This report covers a search among 10 crystals that contain magnesium for an effective hole mass of 0.279 mₑ within 0.030 mₑ. Each candidate is calculated separately with PBEsol in VASP 6.6.1. The minimum direct gap of each candidate is known from earlier calculations and is listed below.

```
candidate	minimum direct gap (eV)
Mg2ZnCdSe4 (Pm)	1.33
MgZnCdTe3 (P6_3mc)	0.96
MgZn3SeS3 (R3m)	1.58
MgZnCdO3 (P2_1/m)	1.11
Mg5PbSe4S2 (Cm)	1.95
Mg2PCl (P-6m2)	1.15
Mg2GeS2O2 (Cm)	1.04
MgPb2TeSe2 (I4/mmm)	0.93
MgCd2S3 (I-4m2)	1.64
MgP2O6 (P4_2/mnm)	2.59
```

Earlier results for crystals that contain magnesium show that those with a larger minimum direct gap mostly have a larger effective hole mass. This guides the choice of candidates. The first candidate is Mg2GeS2O2. Its effective hole mass comes out as 0.583 mₑ. The result is too high. MgPb2TeSe2, with a smaller minimum direct gap (0.93 eV), follows and gives 0.239 mₑ. Fitting a straight line to the last two results gives a minimum direct gap near 0.94 eV. MgZnCdTe3, with 0.96 eV, is closest among those left and returns 0.258 mₑ. The value agrees with 0.279 mₑ within tolerance, which identifies this crystal as the one being searched for.